Finding the biaxial strain in the (0001) plane that gives ZrSnSe4 (P-3m1) the volume per atom we want

So, for ZrSnSe4 (P-3m1): which biaxial strain in the (0001) plane brings its volume per atom to 26.277 Å³, to within 0.070 Å³? We'll work it out with r2SCAN+D3(BJ), using VASP. The runs are limited to -2, -1, 0, +1 and +2 %, with nothing in between.

First try: 0 %, which gives 25.899 Å³. The value so far is too low, and we know that stretching a crystal usually gives it more volume. That points us to +2 %, which gives 26.606 Å³. A linear estimate based on the last two runs says about +1.1 %. The nearest setting we have is +1 %, giving 26.255 Å³. That's within the tolerance of the target, so we can stop here.